**A wanted surface energy and where to find it among films that contain tin**

Among 11 films that contain tin, we look for one whose surface energy equals 0.230 J/m² to within 0.020 J/m². The surface energy is calculated with r2SCAN in the unnamed code, one candidate after another.

Earlier calculations provide the mean nearest-neighbour distance for each of the candidates, and we collect these values in the table that follows.

```
candidate       crystal structure    film  mean nearest-neighbour distance (Å)
SnPb3O6(11-20)                R-3   5.9 Å                                 2.08
Si3SnC2(11-20)               P3m1   7.0 Å                                 1.95
LaGeSn(100)                 I-4m2   4.3 Å                                 2.83
InSnBi(100)                  I4mm   5.4 Å                                 3.16
Mg2SnS3(10-10)              P-3m1   9.8 Å                                 2.48
AuSnAs(100)                    C2  16.7 Å                                 2.55
ZnSnO3(001)                  C2/m  11.8 Å                                 1.94
AuSn4(100)                   Ccce   6.6 Å                                 2.70
Cu2SnTe3(100)                Imm2   6.5 Å                                 2.56
CaSnO3(11-20)                 R-3   8.3 Å                                 2.07
Sn4S5(001)                   I4/m   5.5 Å                                 2.58
```

Earlier results for films that contain tin show that those with a larger mean nearest-neighbour distance mostly have a lower surface energy, and this guides our choice among the candidates.

The search opens with Si3SnC2(11-20), whose calculated surface energy is 0.807 J/m². Since the result is too high, AuSn4(100) comes next. Its mean nearest-neighbour distance of 2.70 Å is larger. The calculation gives 0.380 J/m². A straight line through the last two results puts the target at a mean nearest-neighbour distance of about 2.96 Å. Of the crystals left, LaGeSn(100) comes nearest, with 2.83 Å, and it gives 0.666 J/m². The rule of thumb fails for LaGeSn(100), whose result lies further from the target, and this reminds us that the mean nearest-neighbour distance is not the only influence. We carry on with the search. As the last result is too high, we pick InSnBi(100), whose mean nearest-neighbour distance of 3.16 Å is larger, and find 0.243 J/m². Since this is within the tolerance of the target, this crystal is the one we were looking for.